Which of 16 crystals that contain aluminium has a minimum direct gap of 1.24 eV, within 0.10 eV? We calculate the minimum direct gap one candidate at a time with r2SCAN+D4 in VASP. We already have the mean atomic mass for all candidates, as listed below.

| candidate | structure | mean atomic mass (u) |
|---|---|---|
| AlNO4 | I-4 | 17 |
| Al5InAs5P | Cm | 55 |
| LiAl2AgO4 | P-6m2 | 29 |
| AlP | zinc blende | 29 |
| AlSb | wurtzite | 74 |
| AlGa3SbAs3 | Amm2 | 73 |
| Al2AgAuO4 | P-6m2 | 53 |
| AlInP2 | Pmn2_1 | 51 |
| Al5SbAs5P | Cm | 55 |
| GaAlAs2 | P3m1 | 62 |
| Al2GaInSb4 | P-4m2 | 91 |
| AlInP2 | P-4m2 | 51 |
| AlB2AsP2 | I-4m2 | 31 |
| AlP | wurtzite | 29 |
| InAlN2 | Pmn2_1 | 42 |
| Al4Se3S | P3m1 | 47 |

In earlier results for crystals that contain aluminium, the ones whose mean atomic mass is higher mostly have a minimum direct gap that is smaller, so the mean atomic mass is a useful guide here.

The first candidate is Al2AgAuO4, and its minimum direct gap comes out as 2.20 eV.

The value lies above the target, and GaAlAs2, whose mean atomic mass of 62 u is higher, is tried next. The result is 1.25 eV.

With that, the crystal we were after is found, after two runs.